### The density as a criterion for choosing among crystals of space group P6_3mc

We seek, among 14 crystals of space group P6_3mc, a crystal whose density is 5.1 g/cm³, to within 0.3 g/cm³. Candidates are calculated one after another with LDA in GPAW 26.7.0. The table below lists the mean atomic masses of the candidates, which are already known.

| candidate | mean atomic mass (u) |
|---|---|
| NbSiC2 | 36 |
| TiRuWC | 86 |
| ZnTe | 96 |
| PtTeS | 118 |
| LiZnSb | 65 |
| PtS2 | 86 |
| ZnHgS2 | 83 |
| CuCSN | 30 |
| NaMgP | 26 |
| BiTeCl | 124 |
| TiC | 30 |
| HgS | 116 |
| MoSiC2 | 37 |
| TaSbC2 | 82 |

Earlier results for crystals of space group P6_3mc show that those with a higher mean atomic mass mostly have a higher density. This trend guides the choice of the next candidate.

We begin with TiRuWC, which gives 11.8 g/cm³. This is too high, so a crystal with a lower mean atomic mass comes next. It is NaMgP, with a mean atomic mass of 26 u, and it gives 1.8 g/cm³. A straight line through the last two results puts the target at a mean atomic mass of about 46 u. Among the remaining candidates, MoSiC2 comes nearest with 37 u, and it gives 5.5 g/cm³. The straight line through the previous two results points to a mean atomic mass of about 36 u. The nearest candidate left is NbSiC2, whose mean atomic mass is 36 u. The result is 5.1 g/cm³. The tolerance is satisfied. The search ends with this crystal.